At which biaxial strain in the (0001) plane does the volume per atom of Mg3Sb2 (P-3m1) reach 26.41 Å³, within 0.10 Å³? Calculations with PBE in SIESTA are used to find out. Results can be obtained at -3, -1.5, 0, +1.5 and +3 %, but not at intermediate settings.

A first calculation at 0 % yields 27.01 Å³.

The current result is too high, and stretching a crystal usually gives it more volume. This points to -3 % as the next setting. The run there gives 25.86 Å³.

A linear estimate from the last two results puts the target near -1.6 %. The closest setting available, -1.5 %, gives 26.44 Å³.

This is within the tolerance, and the search ends.

The following table summarises each run in turn, from first to last.

| strain (%) | volume per atom (Å³) |
|---|---|
| 0 | 27.01 |
| -3 | 25.86 |
| -1.5 | 26.44 |